Among 12 crystals of space group P3m1, we look for one whose minimum direct gap equals 1.061 eV, within 0.090 eV, calculating one candidate after another with vdW-DF-cx in SIESTA. Before these calculations, we relax all crystal structures with PBEsol.

The table below lists the known mean atomic mass for every candidate.

\begin{tabular}{lr}
\hline
candidate & mean atomic mass (u) \\
\hline
Zn8Se3S5 & 57.52 \\
CdSnPbS3 & 89.08 \\
GaInP2 & 61.62 \\
InAlN2 & 42.45 \\
Pb3Te2Se & 159.30 \\
Al4GaIn7N12 & 47.89 \\
Mg8Se3S5 & 36.98 \\
Cd3Te2Se & 111.90 \\
Al4GaB7N12 & 17.56 \\
Al5Ga5C6N2 & 32.42 \\
GaAlP2 & 39.66 \\
Al3As2P & 43.63 \\
\hline
\end{tabular}

The choice follows a trend in earlier results for crystals of space group P3m1: where the mean atomic mass is higher, the minimum direct gap is mostly smaller.

For the first candidate, GaInP2, the calculation yields a minimum direct gap of 0.735 eV.

The result lies below the target. We move to a lower mean atomic mass and take Al4GaIn7N12 (47.89 u), which yields 0.597 eV.

The value for Al4GaIn7N12 departs from the target instead of approaching it, so the mean atomic mass alone does not guide the search reliably. Further candidates follow. To bring the result up toward the target, we choose a lower mean atomic mass: Al5Ga5C6N2 with 32.42 u, giving 1.135 eV.

The search therefore ends with this crystal as the one sought.